Searching crystals that contain indium for a target formation energy

The goal is a formation energy of −0.6877 eV/atom, within 0.0200 eV/atom, among 9 crystals that contain indium. Each candidate is calculated in turn, using PET-MAD-S 1.6 in UPET 0.3.1.

The candidates and their known mean atomic masses are as follows.

\begin{tabular}{lr}
\hline
candidate & mean atomic mass (u) \\
\hline
In4SbAs2P (P3m1) & 95.2 \\
Al7InP8 (R3m) & 34.5 \\
In3Tl5C6 (Pm) & 102.7 \\
InAs (zinc blende) & 94.9 \\
InTlSb4 (P6/mmm) & 134.4 \\
GaInTe2 (R-3m) & 109.9 \\
In7As3P4 (Cm) & 82.3 \\
Ga3In4As7 (C2) & 85.2 \\
GaInBAs3 (P3m1) & 70.0 \\
\hline
\end{tabular}

Guiding the search is a trend seen earlier in crystals that contain indium, whose members with a higher mean atomic mass mostly show a higher formation energy.

Starting from In7As3P4, the calculated formation energy is −0.3741 eV/atom.

With the result too high, we turn to GaInBAs3, which has a lower mean atomic mass (70.0 u). Result: −0.0503 eV/atom.

This run on GaInBAs3 went the wrong way, showing that mean atomic mass is not the only factor. We continue the search. With the result too high, we turn to Al7InP8, which has a lower mean atomic mass (34.5 u). Result: −0.6795 eV/atom.

This crystal is the one sought, so the search ends after three runs.